Determination of the pressure giving a set lattice parameter c for H4C4NO (C2/c)

For H4C4NO (C2/c), which pressure gives a lattice parameter c of 7.4705 Å within 0.0070 Å? Calculations with rVV10 in the unnamed code decide. The admissible settings are 0, 1.5, 3 and 4.5 GPa, and no others.

First result, at 0 GPa, is 7.6068 Å. The value is too high. Given that pressure usually shortens the lattice parameters, the appropriate next setting is 1.5 GPa. The run with 1.5 GPa gives 7.5344 Å. The last two runs, joined by a straight line, put the target near 2.8 GPa. Run at 3 GPa, the closest available: 7.4907 Å. Right direction, too short. Next run at 4.5 GPa: 7.4568 Å. The target 7.4705 Å falls between the results for 3 GPa and 4.5 GPa, which are adjacent settings. Both miss the tolerance. Closest: 4.5 GPa, at 7.4568 Å. A straight line between the two results crosses the target near 3.9 GPa.